Among 10 crystals of two elements, one is sought whose elastic constant C44 equals 34.1 GPa, to within 2.0 GPa. Candidates are calculated one after another with SevenNet-0, using SevenNet. The volumes per atom of the candidates are known from previous calculations and are given below.

| candidate | structure | volume per atom (Å³) |
|---|---|---|
| YP | rock salt | 22.9 |
| Al2Ru5 | R-3m | 13.8 |
| ScBi | rock salt | 27.6 |
| CdO | wurtzite | 17.0 |
| IrO2 | rutile | 11.0 |
| NbMo3 | P4/mmm | 16.4 |
| CoPt7 | Fm-3m | 15.3 |
| NiAg3 | Cu3Au type | 16.2 |
| Ta3Mo2 | R-3m | 17.2 |
| Mg2Pb | antifluorite | 27.7 |

Earlier results for crystals of two elements show that those with a larger volume per atom mostly have a lower elastic constant C44, and this tendency guides the choice of candidates.

For ScBi, the first candidate, the elastic constant C44 is found to be 6.0 GPa. The value lies below the target. The next candidate is therefore YP, with a smaller volume per atom of 22.9 Å³, and its calculation yields 34.1 GPa. Accordingly, this is the crystal sought, and no further candidates need to be examined.